Finding the biaxial strain in the (0001) plane that gives C (R-3m) the maximum zone-centre phonon frequency without LO shift I want

The aim is to locate the biaxial strain in the (0001) plane for which the maximum zone-centre phonon frequency without LO shift of C (R-3m) comes to 1667.44 cm⁻¹ within 10.00 cm⁻¹, using LDA in GPAW. We can run the calculation at -2, -1, 0, +1 and +2 % and at no other setting.

A first calculation at +1 % comes out at 1538.93 cm⁻¹.

The value is below the target. With only one run there is no way to know which direction helps, so a second calculation at −1 % follows and yields 1660.82 cm⁻¹. That meets the target within the tolerance, so we can stop here.